### A crystal with the wanted shear modulus among crystals that contain aluminium

We search 11 crystals that contain aluminium for one with a shear modulus of 27.67 GPa, give or take 1.00 GPa, running MACE-MPA-0+D3(BJ) in MACE for one candidate at a time.

The table lists the formation energy of every candidate, taken from earlier calculations.

| candidate | structure | formation energy (eV/atom) |
|---|---|---|
| LaLuAl2O6 | P-3m1 | -3.41 |
| Al6Sb4AsP | C222 | -0.18 |
| Zn2AlGa2InO8 | Cm | -2.08 |
| Al2Ga3As4P | R3m | -0.38 |
| Al2GaAs3 | Imm2 | -0.39 |
| Zn3Al2GaTl3O12 | Cm | -1.76 |
| AlGaS3 | R32 | -0.89 |
| Zn2Al2CdO6 | R3m | -2.14 |
| LaAl2GaO6 | R3 | -2.97 |
| Al2Ga4Sb3P3 | Pmm2 | -0.23 |
| AlIn7N8 | Cm | -0.22 |

For crystals that contain aluminium, earlier results link a higher formation energy to a lower shear modulus in most cases. That guides which candidate comes next.

Starting candidate Zn2Al2CdO6. Result: 41.71 GPa. The result lies above the target. Next is AlGaS3, whose formation energy is higher (-0.89 eV/atom), and it yields 36.59 GPa. That is too high, so we move to a crystal with a higher formation energy: Al2Ga4Sb3P3, at -0.23 eV/atom. It gives 33.99 GPa. Since the value is too high, we try Al6Sb4AsP, which has a higher formation energy (-0.18 eV/atom). Result: 28.23 GPa. This crystal is the one the search looks for, so it stops here.